**Finding the strain along [010] under uniaxial stress that gives NbB (Cmcm) the volume per atom we want**

So, for NbB (Cmcm): which strain along [010] under uniaxial stress brings its volume per atom to 11.177 Å³, to within 0.007 Å³? We'll work it out with PBEsol, using VASP. The runs are limited to -1, -0.5, 0, +0.5 and +1 %, with nothing in between.

The first run, at 0 %, gives 11.209 Å³. The value so far is too high, and we know that stretching a crystal usually gives it more volume. That points us to -1 %, which gives 11.139 Å³.

A straight line through the last two runs hits the target at about -0.46 %. The nearest setting we can use is -0.5 %, which gives 11.174 Å³. This is close enough to 11.177 Å³, within the tolerance, so the search is done after three runs.